**Matching a target maximum zone-centre phonon frequency without LO shift within a set of crystals of space group P-4m2**

Which of 11 crystals of space group P-4m2 has a maximum zone-centre phonon frequency without LO shift of 381.7 cm⁻¹, within 30.0 cm⁻¹? We calculate the maximum zone-centre phonon frequency without LO shift with PET-MAD-S 1.6+D3(BJ) in UPET 0.3.1, one candidate at a time.

For each candidate, the mean nearest-neighbour distance is known from earlier calculations, as shown in the table.

| candidate | mean nearest-neighbour distance (Å) |
|---|---|
| B2PN | 1.74 |
| Hg2SeS | 2.59 |
| ScAlN2 | 1.96 |
| CuAgBr2 | 2.64 |
| Zn2TeSe | 2.51 |
| GaIn5P6 | 2.50 |
| In2AsP | 2.57 |
| GaBN2 | 1.70 |
| GaIn2As2P | 2.51 |
| Ba2Hf2N3F3 | 2.27 |
| LiIn3P2Te2 | 2.61 |

To choose the next candidate, we use a trend seen in earlier results for crystals of space group P-4m2: those with a larger mean nearest-neighbour distance mostly have a lower maximum zone-centre phonon frequency without LO shift.

We start with Ba2Hf2N3F3. Its maximum zone-centre phonon frequency without LO shift is 859.6 cm⁻¹.

Since we are above the target, we move to a larger mean nearest-neighbour distance and try CuAgBr2, with a mean nearest-neighbour distance of 2.64 Å. This gives 154.9 cm⁻¹.

The value is too low, so we choose GaIn5P6, which has a smaller mean nearest-neighbour distance of 2.50 Å. The calculation gives 355.8 cm⁻¹.

This lies within the tolerance of the target, so we have found our crystal.